Worked example: the pressure at which SiSn3O8 (P2/m) reaches a given density

We wish to know the pressure at which the density of SiSn3O8 (P2/m) comes to 6.716 g/cm³, give or take 0.070 g/cm³. Calculations with CHGNet 0.3.0, carried out in the chgnet package, will settle the question. The calculations can be carried out only at the following settings: 0, 5, 10 and 20 GPa.

At 0 GPa the calculation gives 6.233 g/cm³. It is known that pressure raises the density. With the present result too low, that points us towards 5 GPa, and the calculation there gives 6.383 g/cm³.

A straight line through the last two runs reaches the target at about 16.1 GPa. The nearest available setting is 20 GPa, which gives 6.881 g/cm³. With the target bracketed by 5 GPa and 20 GPa, the next trial is at 10 GPa, which returns 6.529 g/cm³. Between 10 GPa and 20 GPa there are no further settings, and although their results straddle 6.716 g/cm³, neither is close enough. We report 20 GPa as the closest, at 6.881 g/cm³. Drawing a straight line between the two results, the target would be met at about 15.3 GPa.